We determine the share of In replaced by La at which ScIn3O6 (R3) has a mean nearest-neighbour distance of 2.21 Å. The tolerance is 0.01 Å. Calculations use PBEsol as implemented in VASP. Calculations are available only at 0, 33.3, 66.7 and 100 %.

Our first run uses 0 % and returns 2.10 Å. Starting from the end of the range gives a value that falls short of the target. All remaining settings lie on one side. The next choice is 33.3 %, giving 2.13 Å.

The change moved toward the target but fell short. The next run goes further, to 66.7 %. This yields 2.15 Å. We are moving in the right direction. The step was too small, so we try 100 %. The result is 2.21 Å. The search is complete after four runs, as this result lies within the tolerance.